Among 11 films that contain scandium, we look for one with a band gap of 2.073 eV, within 0.090 eV. The band gap is calculated with PBEsol in VASP for one candidate after another. Earlier calculations have already provided the mean nearest-neighbour distance for all candidates. They are collected in the following table.

```
candidate	crystal structure	film	mean nearest-neighbour distance (Å)
ScHf5(10-10)	P-62m	9.5 Å	3.01
Mg2Sc(10-10)	P6_3/mmc	8.3 Å	3.13
ScAlSi2O7(001)	–	9 Å, Sc at the surface	1.66
Sc5InN6(100)	C2/m	9.5 Å	2.12
CuScO2(11-20)	P6_3/mmc	8.0 Å	1.87
Mg3Sc(111)	Cu3Au type	10.3 Å	3.07
ScTaFeRu(110)	P4mm	8.7 Å	2.55
ScInSO(11-20)	–	7 Å, O at the surface	2.18
Sc2TeSe2(100)	I-4m2	8.2 Å	2.60
ScAlO3(001)	Pnma	9.8 Å	1.91
YSc2InN4(010)	C2/m	8.2 Å	2.15
```

To choose the next candidate, we use a trend seen in earlier results for films that contain scandium: where the mean nearest-neighbour distance is larger, the band gap is mostly smaller. We begin with Sc2TeSe2(100), for which the calculation gives 0.302 eV. We fall short of the target, so the next candidate is CuScO2(11-20), with a smaller mean nearest-neighbour distance of 1.87 Å. Its result is 2.136 eV. That is close enough to the target of 2.073 eV, so this crystal is our answer.